## Target elastic constant C13 within crystals that contain calcium

Among 16 crystals that contain calcium, one with an elastic constant C13 of 70 GPa, within 4 GPa, is sought. Each candidate gets its own MACE-MPA-0 calculation in MACE.

Earlier calculations give the formation energy of every candidate:

```json
[
  {"candidate": "CaLi4HgSn2 (R-3m)", "formation energy (eV/atom)": -0.421},
  {"candidate": "K2Ca2BiAs (P4mm)", "formation energy (eV/atom)": -0.770},
  {"candidate": "CaHfB4C4 (P4/m)", "formation energy (eV/atom)": -0.296},
  {"candidate": "Ca2MgP2O8 (R-3m)", "formation energy (eV/atom)": -2.862},
  {"candidate": "CaCdHg6S8 (P-42m)", "formation energy (eV/atom)": -0.411},
  {"candidate": "BaCaRu2O6 (P4/mmm)", "formation energy (eV/atom)": -1.837},
  {"candidate": "SrCaTeS (R3m)", "formation energy (eV/atom)": -1.894},
  {"candidate": "CaMgSO (R3m)", "formation energy (eV/atom)": -2.182},
  {"candidate": "CaCuO2 (P4/mmm)", "formation energy (eV/atom)": -1.918},
  {"candidate": "CaTiSeO2 (P3m1)", "formation energy (eV/atom)": -2.517},
  {"candidate": "Ba3CaAs2O (P4/mmm)", "formation energy (eV/atom)": -1.320},
  {"candidate": "CaZnO2 (I4_1/amd)", "formation energy (eV/atom)": -2.240},
  {"candidate": "Ca4SbPO (I4mm)", "formation energy (eV/atom)": -1.692},
  {"candidate": "CaRhSO2 (P4/mmm)", "formation energy (eV/atom)": -1.164},
  {"candidate": "CaEu (WC type)", "formation energy (eV/atom)": 0.004},
  {"candidate": "Ca3GaN3 (P4/mmm)", "formation energy (eV/atom)": -0.739}
]
```

Among crystals that contain calcium, a higher formation energy has mostly gone with a lower elastic constant C13 in earlier results, so that guides which candidate to try. First candidate: CaCdHg6S8, with an elastic constant C13 of 42 GPa. That is below the target, so the next candidate should have a lower formation energy: CaRhSO2, whose formation energy is −1.164 eV/atom. It gives 40 GPa. CaRhSO2 breaks the rule of thumb: its result lies further from the target. The formation energy does not settle everything, and the search continues. Since the value is too low, CaCuO2 is tried next for its lower formation energy of −1.918 eV/atom. It gives 38 GPa. The result for CaCuO2 moved away from the target, against the rule of thumb, so the formation energy is not all that counts. The search goes on. To raise the result, the next crystal has a lower formation energy: Ca2MgP2O8, at −2.862 eV/atom. Its calculation gives 68 GPa. The search ends here, with this crystal as the answer.